Among 13 point defects in crystals that contain arsenic, I searched for a maximum gap near the Fermi level of 2.5 eV within 0.1 eV, running r2SCAN in VASP 6.6.1 for one candidate at a time. The distance to the site's neighbours of each candidate is known from earlier calculations:

| candidate | crystal structure | defect | mean distance to neighbours (Å) |
|---|---|---|---|
| Al5GaAs6 | Cm | 10% Pb | 2.7549 |
| Al2SbAs | R3m | Ge-doped, cell of 28 atoms | 2.4466 |
| InAs | zinc blende | Se-doped, cell of 32 atoms | 2.6928 |
| B12AsP | R3m | C-doped, cell of 56 atoms | 1.7750 |
| AlIn3As4 | P-43m | Si-doped, cell of 32 atoms | 2.5355 |
| AlGa2As3 | P6_3mc | In-doped, cell of 36 atoms | 2.6026 |
| Al2Ga4As3P3 | P3m1 | Si-doped, cell of 36 atoms | 2.4070 |
| Al7As5P2 | R3m | Sn-doped, cell of 42 atoms | 2.6312 |
| Tl2SnAs2S6 | P-3 | Cd-doped, cell of 33 atoms | 2.5353 |
| Al4In2As3P3 | Cm | 11.1% Si | 2.5088 |
| Ga4Sb3As | I-42m | Se-doped, cell of 32 atoms | 2.5955 |
| LiAsF6 | R-3 | Si-doped, cell of 32 atoms | 1.6865 |
| BeSiAs2 | I-42d | Se-doped, cell of 32 atoms | 2.3853 |

Earlier results for point defects in crystals that contain arsenic show that those with a larger distance to the site's neighbours mostly have a smaller maximum gap near the Fermi level. That guides the choice here.

1. First candidate: Si-doped AlIn3As4, with a maximum gap near the Fermi level of 0.7 eV.
2. Since the value is too low, a smaller distance to the site's neighbours is needed. Se-doped BeSiAs2, with 2.3853 Å, gives 1.1 eV.
3. A linear estimate through the last two runs gives about 1.8596 Å in distance to the site's neighbours. The closest candidate not yet run is C-doped B12AsP, at 1.7750 Å. It gives 2.5 eV.

This crystal meets the target within the tolerance. Total: three runs.